Goal: find which of 14 crystals of space group I-4 comes to a minimum direct gap of 2.3 eV, within 0.1 eV. I ran PBEsol in SIESTA, one candidate after another. The crystal structures were relaxed with r2SCAN before these calculations. For each candidate the mean atomic mass is already known and given here.

```
candidate   mean atomic mass (u)
ZrHfGe2O8                     45
SrCaGaSbO6                    42
Ga2CdSe4                      81
In2HgS4                       80
Ga2HgS4                       67
Mg2GeSnP4                     45
SrCaTaGaO6                    47
SrCaNbGaO6                    39
Al2HgS4                       55
Sc2AlGaN4                     30
AlGaAg2Se4                    79
Sc2TaNbO8                     41
Si4Ge5Sn                      59
BaCaZrHfO6                    54
```

Earlier results for crystals of space group I-4 show that those with a higher mean atomic mass mostly have a smaller minimum direct gap. I used this to guide the choice.

The search starts at BaCaZrHfO6, whose minimum direct gap is 3.8 eV.

To bring the value down I chose In2HgS4, with a higher mean atomic mass (80 u). It gives 1.3 eV.

Linear estimate: mean atomic mass of about 70 u. Nearest candidate left: Ga2HgS4 (67 u), result 1.8 eV.

Drawing a straight line through the last two results points to a mean atomic mass near 54 u. I ran Al2HgS4, with 55 u, and got 2.3 eV.

This crystal is the match, and the search is finished after four runs.